## Formation energy among crystals of space group Cmmm

Goal: find, among 13 crystals of space group Cmmm, a crystal whose formation energy is within 0.100 eV/atom of −1.243 eV/atom. The formation energy of each candidate is calculated separately with r2SCAN in VASP. For each candidate, the volume per atom is known from earlier calculations:

```
candidate	volume per atom (Å³)
Zr3HfS8	20.227
Sr3ZrHf2O9	13.993
MgZnSn2O4	13.708
ZnCd3Te4	27.634
TiMo	15.857
HfTiC	14.680
ZrHfO4	12.641
GaMoO4	10.480
W5Mo	15.926
ZrSnSe4	27.086
Mg5ZnSe6	20.151
In2Ag9Au	18.049
SrCu2O3	13.259
```

Among crystals of space group Cmmm, a larger volume per atom has mostly gone with a higher formation energy in earlier results, and the search uses this as a guide.

Candidate 1, SrCu2O3, yields −1.536 eV/atom. The result falls short of the target. Moving to a larger volume per atom, we take HfTiC (14.680 Å³), which gives −0.771 eV/atom. From a straight line through the last two points, the target lies at a volume per atom of about 13.803 Å³, so MgZnSn2O4, the nearest remaining candidate at 13.708 Å³, is next and gives −1.283 eV/atom. This is the crystal the search was looking for.